**Progress on matching a set band gap among crystals of space group P2_1/m**

We set out to find which of 10 crystals of space group P2_1/m has a band gap of 3.8 eV, within 0.1 eV, calculating the band gap with PBEsol in VASP 6.6.1 for one candidate at a time.

Previous calculations provide the formation energy for all candidates, which are summarised in the table that follows.

```
candidate  formation energy (eV/atom)
Na5InSe4                      −0.9669
Sn3P2N2                        0.2034
YInN2                         −0.8685
InBiS3                        −0.4791
NiCu2Ag                        0.1389
LaScO3                        −3.5560
CoRuB2                        −0.3096
HfSn2N4                       −0.4185
BaZrAl2O6                     −2.9386
Zr3CN2                        −1.6591
```

Among crystals of space group P2_1/m, a higher formation energy has generally gone together with a smaller band gap in earlier results, so the search was steered accordingly.

For Zr3CN2, the first candidate, the band gap turned out to be 0.0 eV.

With the value below the target, we moved to LaScO3, whose formation energy of −3.5560 eV/atom is lower, and found 3.8 eV.

With this result the sought crystal had been found, and no further candidates were examined.